The question was at which shear strain between [001] and [010] the mean nearest-neighbour distance of Mg6Te5Se (C2/m) comes to 2.867 Å, within 0.001 Å. We answered it with SevenNet-l3i5 calculations in SevenNet. Runs can be performed at 0, +1.2, +2.4 and +3.6 %, and at no other setting.

We started at 0 % and obtained 2.872 Å. The search began at an extreme setting. That run gave a value above the target. All remaining candidates therefore lie on one side. The next run, at +2.4 %, gives 2.862 Å. A linear estimate from the last two runs places the target near +1.2 %. We used the nearest available setting, +1.2 %, and obtained 2.867 Å. This meets the tolerance. In total, the search required three runs.